## Si (Cmcm): finding the share of Si replaced by Be that gives the wanted lattice parameter b

This page records a search for the share of Si replaced by Be that brings the lattice parameter b of Si (Cmcm) to 10.7190 Å (tolerance 0.0006 Å), using PBEsol in the unnamed code. I have 0, 1.67, 2.78 and 4.17 % to choose from when setting up runs, and nothing in between.

I started at 0 %, which gives 10.6947 Å.

The next run uses 1.67 % and gives 10.7104 Å. I chose it because the first run, made at the extreme setting, gave a result that was too low, so only settings on one side were left.

Drawing a straight line through the last two results puts the target near 2.6 %. So next is 2.78 %, giving 10.7172 Å.

Not far enough yet, so the next run is further along at 4.17 %, which gives 10.7203 Å.

Between 2.78 % and 4.17 % there is no further setting to try, and neither result is close enough to 10.7190 Å. The nearer of the two is 4.17 %, at 10.7203 Å. If the result changed linearly between them, the target would be reached near 3.6 %.